The 11 crystals that contain lanthanum considered here are calculated one at a time with MACE-MPA-0 in MACE, until one gives a formation energy of -3.3153 eV/atom within 0.1000 eV/atom.

Values of the volume per atom from earlier calculations are given for each candidate in the table below.

| candidate | volume per atom (Å³) |
|---|---|
| La4S3O3 (P2/m) | 21.8 |
| La2YTi3O9 (P-3m1) | 12.2 |
| La3TaO7 (Cmcm) | 15.2 |
| LaTiO3 (I4/mcm) | 12.5 |
| LaTiSi (I4_1md) | 24.0 |
| LaLuBiSb (R3m) | 32.5 |
| LaAg3Si2 (P6/mmm) | 20.1 |
| LaCuSO (P4/nmm) | 17.1 |
| La2HfPbO6 (P4/mmm) | 15.6 |
| LaNiBN (P4/nmm) | 13.2 |
| LaLuZr2O7 (Imma) | 13.9 |

In earlier results for crystals that contain lanthanum, those with a larger volume per atom have mostly shown a higher formation energy. The search makes use of this.

Starting with La2HfPbO6, one obtains -2.5528 eV/atom.

The value lies above the target, so La2YTi3O9, whose volume per atom of 12.2 Å³ is smaller, is calculated next, giving -3.2708 eV/atom.

That result is within the tolerance, and this crystal is therefore the one sought.